**Setting the band gap of BeO (wurtzite) by variation of biaxial strain in the plane normal to [001]**

The question addressed was at what biaxial strain in the plane normal to [001] the band gap of BeO (wurtzite) would be 8.84 eV, with a tolerance of 0.07 eV. It was answered by a series of r2SCAN calculations in the unnamed code. The calculations were restricted to -4.06, -0.79, -0.37, 0, +1.95, +2.09 and +2.72 %, and no other settings were available.

At 0 %, the initial calculation yielded 8.55 eV. The value was below the target. To establish the direction of change, a second run was made at -0.37 %, and it gave 8.63 eV. A linear estimate from the last two runs placed the target near -1.34 %. The run was made at the closest available setting, -0.79 %, and gave 8.70 eV. Continuing in the same direction, the next calculation was carried out at -4.06 % and gave 9.03 eV. Although the settings -4.06 % and -0.79 % were neighbours whose results enclosed the target of 8.84 eV, neither result fell within the tolerance. The nearest value, 8.70 eV, came from -0.79 %. A linear estimate between the two put the target at about -2.18 %.